### A search over pressure for a chosen entropy at 298 K of LiCoO2 (R-3m)

For LiCoO2 (R-3m), the question was at which pressure its entropy at 298 K would equal 12.1 J/(K·mol of atoms), to within 0.1 J/(K·mol of atoms). Runs with PBEsol in VASP were made to answer it. Runs were possible at 0, 5, 10 and 15 GPa and at no intermediate or further settings.

A first run was made at 0 GPa and gave 13.2 J/(K·mol of atoms). At the outermost setting the value was too high. This left the settings on one side only, and of these 5 GPa was taken next. It gave 12.4 J/(K·mol of atoms). Continuing in the same direction as the last step, a run at 15 GPa gave 11.3 J/(K·mol of atoms). A straight line through the last two runs reached the target at about 7.7 GPa. The nearest available setting was 10 GPa, which gave 11.9 J/(K·mol of atoms). Although the target of 12.1 J/(K·mol of atoms) fell between the results for the neighbouring settings 5 GPa and 10 GPa, both missed it by more than the tolerance. The best of them was 10 GPa, which gave 11.9 J/(K·mol of atoms). A linear estimate put the target at about 8.0 GPa.

The complete sequence of runs is summarised in the table that follows.

```json
[
  {"pressure (GPa)": 0, "entropy at 298 K (J/(K·mol of atoms))": 13.2},
  {"pressure (GPa)": 5, "entropy at 298 K (J/(K·mol of atoms))": 12.4},
  {"pressure (GPa)": 15, "entropy at 298 K (J/(K·mol of atoms))": 11.3},
  {"pressure (GPa)": 10, "entropy at 298 K (J/(K·mol of atoms))": 11.9}
]
```